The aim here is to find the biaxial strain in the (0001) plane at which HfSn2 (P6_222) has a mean nearest-neighbour distance of 3.0086 Å, to within 0.0010 Å. The runs were done with PET-OMat-S in UPET 0.3.1. Calculations are available only at the following settings: -1.2, 0, +1.2 and +2.4 %.

At 0 %, the starting point, the result is 3.0023 Å. That is too low, and one run alone does not show which way to move, so a second run was made at +2.4 %. It gives 2.9875 Å.

From the last two runs, a linear estimate places the target at about −1.0 %. At −1.2 %, the closest available setting, the result is 3.0082 Å. The search is finished: the result lies within the tolerance, reached in three runs.